### Density of SrGaGeH (P3m1) as a function of biaxial strain in the (0001) plane

We search for the biaxial strain in the (0001) plane that brings the density of SrGaGeH (P3m1) to 4.853 g/cm³ within 0.009 g/cm³, using PET-MAD-S 1.6 in UPET. The available runs cover 0, +1, +2 and +3 % and no settings in between.

The search begins at +3 %, which gives 4.824 g/cm³. The current result is too low, and stretching a crystal usually lowers its density. The search therefore tries +2 % next and obtains 4.871 g/cm³. This search ends without a qualifying setting. The neighbouring settings +2 % and +3 % bracket the target of 4.853 g/cm³, and neither falls within the tolerance. The closest result belongs to +2 %, at 4.871 g/cm³. Linear interpolation between the two results gives about +2.4 % for the target.